This brief searches 15 titanium vacancies for a defect formation energy of 5.0 eV within 0.4 eV. Candidates are calculated one by one with SevenNet-0 in SevenNet. Below is the maximum shift of a host atom of each candidate, taken from earlier calculations.

```
candidate   crystal structure                                                      defect  max. shift of a host atom (Å)
BaCaTi2O6                Amm2                                Ti vacancy, cell of 29 atoms                          1.523
ZrHfTi2W8                P3m1  Ti vacancy (next to 3 Ti, 12 W and 1 Zr), cell of 35 atoms                          0.042
ZrHfTi2Si8                 Pm                  Ti vacancy (site 2 of 2), cell of 23 atoms                          0.214
TiGa3              Cu3Au type                                Ti vacancy, cell of 31 atoms                          0.043
TiBe12                 I4/mmm                                Ti vacancy, cell of 51 atoms                          0.054
Ti5Ge3               P6_3/mcm                  Ti vacancy (8-fold site), cell of 31 atoms                          0.064
ZrTi3N4                 Pm-3m                                Ti vacancy, cell of 31 atoms                          0.102
HfTiN2                   Cmmm                  Ti vacancy (site 1 of 2), cell of 23 atoms                          0.111
Ti2Pt2SiGe                R3m                  Ti vacancy (site 1 of 2), cell of 23 atoms                          0.038
Ti6AlInC2              P4/mmm                  Ti vacancy (site 2 of 3), cell of 29 atoms                          0.097
SrTiO3               P6_3/mmc                  Ti vacancy (site 1 of 2), cell of 29 atoms                          0.595
TiO2                 P4_2/mnm                                Ti vacancy, cell of 23 atoms                          0.550
Ti4InSbC2               P-6m2                  Ti vacancy (site 2 of 2), cell of 31 atoms                          0.129
ZrHf2TiN4                P2/m                                Ti vacancy, cell of 31 atoms                          0.133
Zr3Ti4N7                 C2/m                  Ti vacancy (site 2 of 2), cell of 41 atoms                          0.150
```

Earlier results suggest that, within titanium vacancies, the defect formation energy is mostly higher where the maximum shift of a host atom is larger. This informs the next choice. First comes the Ti vacancy in BaCaTi2O6. Its defect formation energy is 11.6 eV. That is too high. The next candidate has a smaller maximum shift of a host atom: the Ti vacancy in SrTiO3 (0.595 Å), which gives 13.2 eV. The Ti vacancy in SrTiO3 runs against the expected trend and moves away from the target. Other factors besides the maximum shift of a host atom play a part. The search continues. As the value is above the target, the Ti vacancy in Ti2Pt2SiGe is chosen next for its smaller maximum shift of a host atom of 0.038 Å. It yields 2.0 eV. A straight line through the last two results puts the target at a maximum shift of a host atom of about 0.187 Å. Of those left, the Ti vacancy in ZrHfTi2Si8 comes nearest (0.214 Å) and gives 2.9 eV. The straight line through the two latest results meets the target at a maximum shift of a host atom near 0.625 Å. The next candidate, the Ti vacancy in TiO2 (0.550 Å), returns 4.8 eV. This crystal is the one sought, and the search ends.